Which biaxial strain in the (001) plane gives HfRh3 (Cu3Au type) a volume per atom of 14.81 Å³, to a tolerance of 0.03 Å³? Runs with r2SCAN in the unnamed code settle the question. Runs can be performed only at -3.6, -2.4, -1.2 and 0 %.

The initial run is made at 0 % and gives 15.01 Å³. The search has so far produced a value that is too high. Because stretching a crystal usually gives it more volume, it proceeds to -2.4 %, where the result is 14.65 Å³. A straight line through the last two runs reaches the target at about -1.3 %. The nearest available setting, -1.2 %, gives 14.83 Å³. The result meets the target within the tolerance, and the search stops here, after three runs.